Here is how I searched the 11 crystals of four elements for one with an effective hole mass of 0.604 mₑ, to within 0.060 mₑ. Each effective hole mass was calculated separately with PW91 in VASP. Before these calculations, the structures were relaxed with PBEsol. The table below lists the minimum direct gap of each candidate, taken from earlier calculations.

| candidate | structure | minimum direct gap (eV) |
|---|---|---|
| SrHf2PbO6 | Amm2 | 3.6 |
| MgZnSi2O6 | R3 | 4.8 |
| SrHf2PbS6 | Amm2 | 1.0 |
| In2Au2S3O3 | C2 | 0.9 |
| Zr2CoAuSn2 | R3m | 1.0 |
| SrHf2PbSe6 | Amm2 | 0.5 |
| Zn2AlCuS4 | I-42m | 1.8 |
| Hf3SnPb2O9 | P4/mmm | 2.2 |
| Cs2Pb2BrCl5 | Cmmm | 2.0 |
| Y2ZrHfO7 | Cm | 4.6 |
| Zr2AuRhSn2 | R3m | 1.1 |

Earlier results for crystals of four elements show that those with a larger minimum direct gap mostly have a larger effective hole mass, and I used this to guide the choice.

1. The search began with SrHf2PbS6, at 0.413 mₑ.
2. To bring the value up, the next candidate needed a larger minimum direct gap, so I took Zn2AlCuS4 (1.8 eV), which gave 0.592 mₑ.

That matches 0.604 mₑ, so this crystal is the one the search was after.